**What pressure gives CsGaSeO (Pmm2) the lattice parameter c we are after**

The aim was a lattice parameter c of 7.1701 Å for CsGaSeO (Pmm2), within 0.0020 Å, by adjusting the pressure. All runs were LDA calculations in CP2K. The set-up only allows runs at 0, 0.5, 1 and 1.5 GPa, so I can't check any intermediate values.

A first calculation at 0 GPa came out at 7.2078 Å. Because pressure usually shortens the lattice parameters, a value that is too high tells you which side of the range to search. I therefore went to 1 GPa and got 7.1824 Å. A straight line through the last two runs reaches the target at about 1.48 GPa. The nearest available setting is 1.5 GPa, which gave 7.1706 Å. That falls within the tolerance, so no further runs were needed.

All the runs are set out below in chronological order.

```
pressure (GPa)	c (Å)
0	7.2078
1	7.1824
1.5	7.1706
```